A search was made for the pressure at which the change in volume per atom of FeRu (Cmmm) equals -2.974 % to within 0.400 %, using PET-OMat-S as implemented in UPET. Calculations are available only at 4, 8, 12 and 16 GPa, so the search is confined to these settings.

The value obtained at 4 GPa, the starting point, is -2.074 %.

With the first run placed at one end of the range of settings and its result too high, the remaining candidates all lay on one side, and the following run, at 8 GPa, gave -3.946 %. No available setting meets the target of -2.974 % within the tolerance. It falls between the results of the adjacent settings 4 GPa and 8 GPa, of which 4 GPa comes closest with -2.074 %. Linear interpolation between them places the target at roughly 5.9 GPa.